Let's search 12 crystals of space group Pm for one whose Debye temperature comes to 229.0 K, within 10.0 K, calculating one candidate at a time with MACE-MPA-0 in MACE 0.3.16. From earlier calculations we already know the mean nearest-neighbour distance of each candidate:

```
candidate      mean nearest-neighbour distance (Å)
MgCdHg2Te3S                                   2.71
Al3GaP2N2                                     2.04
AlGa2SbAs2                                    2.51
Ni3PdSiGe3                                    2.37
Si4Ge3SnPb3C5                                 2.10
PdPtSiGe                                      2.48
Al3Ga2InSb6                                   2.69
Au3Pd5Sn8                                     2.77
Pd2PtIrSi2Ge2                                 2.46
ZrNi3Si3Ge                                    2.36
Ga3InSb3P                                     2.56
Mg3CoO4                                       1.98
```

So for crystals of space group Pm, earlier results say the mean nearest-neighbour distance and the Debye temperature mostly move in opposite directions. A larger mean nearest-neighbour distance tends to mean a lower Debye temperature, and we pick on that basis.

The first candidate is Mg3CoO4, and it gives 550.6 K. That is too high, so a crystal with a larger mean nearest-neighbour distance comes next: Al3Ga2InSb6, with a mean nearest-neighbour distance of 2.69 Å. It gives 235.8 K. That matches 229.0 K, so the search ends here after two runs.